We search for the biaxial strain in the (0001) plane at which the strain normal to the plane of MnCdO2 (R-3m) reaches −1.835 % within 0.200 %, computing each run with SevenNet-l3i5 in SevenNet. We restrict the calculations to the settings -2.4, -1.2, +1.2 and +2.4 %, since the setup admits no others.

We start at +1.2 % and obtain −1.120 %. So far the value is too high. We know that a crystal that is stretched in a plane usually gets thinner across it. The next run therefore uses +2.4 % and returns −2.269 %. The search ends without a match. Settings +1.2 % and +2.4 % sit next to each other and their results enclose −1.835 %, yet both miss the tolerance. The nearer one is +2.4 % at −2.269 %. Interpolating linearly between them gives roughly +1.9 %.